# Finding the biaxial strain in the (001) plane at which Ta2O5 (Pmm2) reaches a target mean nearest-neighbour distance

At which biaxial strain in the (001) plane does the mean nearest-neighbour distance of Ta2O5 (Pmm2) reach 1.937 Å, within 0.001 Å? This section answers the question with r2SCAN calculations in VASP 6.6.1. Calculations are available only at -3, -2, -1 and 0 %.

The initial run is made at -2 % and gives 1.917 Å. So far the value is too low. It is known that stretching a crystal usually moves its atoms apart. The next run accordingly used 0 % and obtained 1.937 Å. This lies within the tolerance, and the search ends after two runs.